**Search over thickness of a film with (100) faces for a target surface energy in Fe3Ni2Pt (C2/m)**

At which thickness of a film with (100) faces does the surface energy of Fe3Ni2Pt (C2/m) come to 2.207 J/m², within 0.005 J/m²? The question was answered with MACE-MPA-0 calculations carried out in MACE. Runs are available at 3.8, 7.7, 11.5 and 15.3 Å and at no other settings, which means the setting in question can only be one of these.

A first calculation at 15.3 Å yields 2.310 J/m².

With the first run placed at an extreme setting and its result too high, the remaining choices all lay on one side of it. The search therefore continued with 11.5 Å, and the result there was 2.309 J/m².

The result moved toward the target without reaching it, so the search goes on to 7.7 Å, where the value is 2.298 J/m².

The change went the right way but fell short, and a run further along, at 3.8 Å, yields 2.210 J/m².

This lies within the tolerance, so the search ends here after four runs.

Each run mentioned above appears in the table that follows, listed in the sequence in which it was made.

| thickness (Å) | surface energy (J/m²) |
|---|---|
| 15.3 | 2.310 |
| 11.5 | 2.309 |
| 7.7 | 2.298 |
| 3.8 | 2.210 |